**Finding a crystal with a wanted minimum direct gap among crystals that contain platinum**

There are 12 crystals that contain platinum to choose from, and the one wanted has a minimum direct gap of 1.54 eV, to within 0.08 eV. Its minimum direct gap is found by calculations with r2SCAN in VASP, done for one candidate after another. Before these calculations, the crystal structures were relaxed with PBE, which is another method.

Each candidate's mean atomic mass is known in advance and appears in the table below.

| candidate | structure | mean atomic mass (u) |
|---|---|---|
| HfPtSe2S2 | Imm2 | 99.3 |
| ZnHgPt2F12 | P-1 | 55.3 |
| Zr3PtS8 | R-3m | 60.4 |
| Na2PtO3 | Fddd | 48.2 |
| Li2Pt4BiAsO8 | P4mm | 75.4 |
| CaPtF6 | R-3 | 43.6 |
| PtS | P4_2/mmc | 113.6 |
| Zr2NiPtSn2 | R3m | 112.3 |
| KNaPt4Se3S3 | Cm | 98.0 |
| PtSnSe4 | Imma | 104.9 |
| LiPtClO6 | P312 | 37.1 |
| CaZnPt2F12 | P-1 | 45.2 |

Earlier results for crystals that contain platinum show that those with a higher mean atomic mass mostly have a lower value of the minimum direct gap. This was used to guide the choice of candidates.

For the first candidate, Li2Pt4BiAsO8, the calculated minimum direct gap is 1.22 eV. The result lies below the target, so Zr3PtS8 is tried next, as its mean atomic mass is lower (60.4 u). It gives 0.95 eV. Here the rule of thumb fails, because the result for Zr3PtS8 moved away from the target. The mean atomic mass alone does not decide the outcome, so the search continues. Since the result is below the target, a crystal with a lower mean atomic mass is chosen next. This is LiPtClO6, whose mean atomic mass is 37.1 u, and it gives 1.50 eV. With this value inside the tolerance, this crystal is the one that was looked for.